Our goal was a mean nearest-neighbour distance of 2.4302 Å, within 0.0007 Å, for TaVP2 (C2). The question was which biaxial strain in the (001) plane gave this, and we found out by calculation with r2SCAN in GPAW 26.7.0. We could only run calculations at -1, -0.5, 0, +0.5 and +1 %, so we limited the search to these settings.

The first run, at −1 %, gave 2.4193 Å. We were too low at this stage. Since stretching a crystal usually moves its atoms apart, we moved to 0 %, on the side that should correct this. That run gave 2.4303 Å. That result fell within the tolerance of the target, and we ended the search after two runs.